## Selecting a crystal by electron affinity among single layers

Task: among 11 single layers, find one with an electron affinity of 2.4 eV (tolerance 0.1 eV). Method: r2SCAN, in VASP, one candidate per run. Structures: relaxed with r2SCAN+D3(BJ) before these calculations. The band gap of each candidate is known from earlier calculations:

```json
[
  {"candidate": "GaSe", "band gap (eV)": 2.06},
  {"candidate": "HfTiSe2S2", "band gap (eV)": 0.19},
  {"candidate": "MgI2", "band gap (eV)": 4.26},
  {"candidate": "InSe", "band gap (eV)": 2.07},
  {"candidate": "HfSn2S6", "band gap (eV)": 1.41},
  {"candidate": "ZrS2", "band gap (eV)": 1.54},
  {"candidate": "SnO", "band gap (eV)": 3.42},
  {"candidate": "AsPTe3", "band gap (eV)": 0.54},
  {"candidate": "AlSe", "band gap (eV)": 1.94},
  {"candidate": "Sn3Se4S2", "band gap (eV)": 1.24},
  {"candidate": "WMoTe4", "band gap (eV)": 1.17}
]
```

In earlier results for single layers, the electron affinity is mostly smaller where the band gap is larger. This is used to select among the candidates.

For HfTiSe2S2, the first candidate, the electron affinity is 5.6 eV.

Above the target, so the choice moves to a larger band gap. SnO (3.42 eV) gives 2.4 eV.

The target is 2.4 eV, and this crystal meets it. Total: two runs.